Goal: pick, from 9 aluminium-doped crystals that contain tin, a crystal with a substitution energy of 0.421 eV within 0.050 eV. The substitution energy comes from PBEsol runs in the unnamed plane-wave code, one candidate at a time.

Earlier calculations give the distance to the site's neighbours of each candidate, as listed below.

```
candidate	crystal structure	defect	mean distance to neighbours (Å)
NiCu2SnSe4	I-4	Al-doped, cell of 32 atoms	2.42
FeAg2SnS4	Fmm2	Al-doped, cell of 32 atoms	2.28
Si2Ge2SnC	Cm	Al-doped, cell of 36 atoms	2.32
Si2GeSnC2	P3m1	Al-doped, cell of 36 atoms	1.96
Si5Sn	P-3m1	Al-doped, cell of 36 atoms	2.53
La3Co4Sn13	Pm-3n	Al-doped, cell of 40 atoms	3.20
Si3Ge3Sn2	Cm	Al-doped, cell of 32 atoms	2.49
SiGe6Sn	P3m1	Al-doped, cell of 32 atoms	2.46
ScAgSn	P-62m	Al-doped, cell of 27 atoms	2.75
```

Earlier results for aluminium-doped crystals that contain tin show that a larger distance to the site's neighbours mostly goes with a higher substitution energy. This guides the choice of the next candidate. The search begins with Al-doped Si2GeSnC2. Its substitution energy comes out at 0.112 eV. That is too low, so the next candidate has a larger distance to the site's neighbours: Al-doped FeAg2SnS4, at 2.28 Å. It gives -1.540 eV. The result for Al-doped FeAg2SnS4 moves away from the target, against the rule of thumb, so distance to the site's neighbours is not the only factor. The search continues. To raise the value, we pick a crystal with a larger distance to the site's neighbours, Al-doped La3Co4Sn13 at 3.20 Å. It gives 0.417 eV. That result matches the target within the tolerance, and this crystal is the one the search looks for.